We want the minimum direct gap of AlAgS2 (P3m1) at 3.01 eV, within 0.04 eV. Calculations with GLLB-SC in GPAW tell us which biaxial strain in the (0001) plane achieves this. The calculations start from crystal structures that r2SCAN has already relaxed. We restrict the search to -3, -1.5, 0, +1.5 and +3 %, since these are the only settings at which a run is possible.

Our first setting is +1.5 %. It gives 3.36 eV. The value lies above the target. A single run gives no direction, so we add a second run at 0 %, which gives 3.20 eV. We fit a straight line to the last two runs and read off about −1.8 %. The run at −1.5 %, nearest to that, gives 2.99 eV. That value lies close enough to the target, 3.01 eV, and we stop after three runs.